The aim was to find the pressure for which the maximum zone-centre phonon frequency without LO shift of Ga (Cmce) equals 328.34 cm⁻¹ to within 4.00 cm⁻¹. To this end, PBEsol calculations were run with GPAW 26.7.0. No runs can be carried out except at 0, 5, 10 and 20 GPa.

The starting point was 0 GPa, for which 239.59 cm⁻¹ was found. A value below the target was obtained in the first run, which used a setting at one end of the range. The search is therefore continued on the one remaining side, with 5 GPa. The result is 269.12 cm⁻¹. As the last step fell short in the correct direction, the next run was performed at 10 GPa. It gave 292.24 cm⁻¹. A straight line through the last two runs reaches the target at about 17.8 GPa. The nearest available setting, 20 GPa, was used next and gave 328.15 cm⁻¹. The target of 328.34 cm⁻¹ is thus met within the tolerance, and the search is ended after four runs.